## Finding the pressure that gives SrTe (rock salt) the wanted volume per atom

The question is at which pressure the volume per atom of SrTe (rock salt) reaches 33.097 Å³, within 0.200 Å³. I answered it with PBEsol calculations in VASP. At the moment the only settings I can compute are 0, 1, 2 and 4 GPa.

The first run, at 0 GPa, gives 36.170 Å³. The current value is too high. The relevant fact here is that pressure lowers the volume per atom. Following it, the next setting is 1 GPa. That run gives 35.229 Å³. The linear estimate from the last two runs is about 3.3 GPa. I used 4 GPa, the closest setting, and got 32.984 Å³. At 4 GPa I get 32.984 Å³, which is within tolerance. That ends the search after three runs.

This table gives each run in the order I made it.

```
pressure (GPa)  volume per atom (Å³)
0                             36.170
1                             35.229
4                             32.984
```